Density of states near the Fermi level among crystals of space group F-43m that contain magnesium

The task is to find, among 10 crystals of space group F-43m that contain magnesium, one with a density of states near the Fermi level of 0.62 states/eV per atom, within 0.01 states/eV per atom. Candidates are calculated one by one with r2SCAN in the unnamed plane-wave code.

Each candidate has a known mean nearest-neighbour distance from earlier work. The values are these:

| candidate | mean nearest-neighbour distance (Å) |
|---|---|
| Mg2TlCd | 3.124 |
| CaYMg4 | 3.221 |
| LiMgAuSn | 2.869 |
| CaNdMg4 | 3.272 |
| Mg2InTl | 3.183 |
| Mg2AlTl | 3.073 |
| CaLaMg4 | 3.273 |
| CaMg4Sc | 3.164 |
| Mg2ZnTl | 3.025 |
| Mg2GaTl | 3.084 |

Earlier results for crystals of space group F-43m that contain magnesium show a trend. Those with a larger mean nearest-neighbour distance mostly have a higher density of states near the Fermi level. This guides the choice.

Start with CaNdMg4. Result: 1.35 states/eV per atom. The last result is too high. So a crystal with a smaller mean nearest-neighbour distance is next: Mg2ZnTl, with 3.025 Å. It gives 0.41 states/eV per atom. Linear estimate from the last two results: a mean nearest-neighbour distance of about 3.080 Å. The nearest remaining candidate is Mg2GaTl (3.084 Å). Result: 0.38 states/eV per atom. For Mg2GaTl the value went the wrong way. The rule of thumb failed here. The mean nearest-neighbour distance is not the only factor. The search continues. Since the result is too low, the next candidate has a larger mean nearest-neighbour distance. This is Mg2InTl, with 3.183 Å. Its result: 0.38 states/eV per atom. Since the result is too low, the next candidate has a larger mean nearest-neighbour distance. This is CaYMg4, with 3.221 Å. Its result: 0.62 states/eV per atom. The tolerance is met, so this is the crystal we wanted.